We wish to determine the thickness of a film with (11-20) faces that brings the electron affinity of GaN (wurtzite) to 4.115 eV, to within 0.007 eV. The calculations are made in the unnamed code with PBEsol. Only the settings 4.8, 8, 11.1 and 14.3 Å are available for the calculations.

At 11.1 Å, the calculated value is 4.133 eV. We are above the target, and from one result we cannot yet tell the direction. We therefore calculate at 8 Å as well, with the result 4.172 eV. Since the last step took us further from the target, we try 14.3 Å, on the opposite side. The result is 4.115 eV. Since this value is close enough to the target of 4.115 eV, the search is complete. It took three runs.

For reference, every run from the preceding steps is collected in the following table, in the order of execution.

```
thickness (Å)  electron affinity (eV)
11.1                            4.133
8                               4.172
14.3                            4.115
```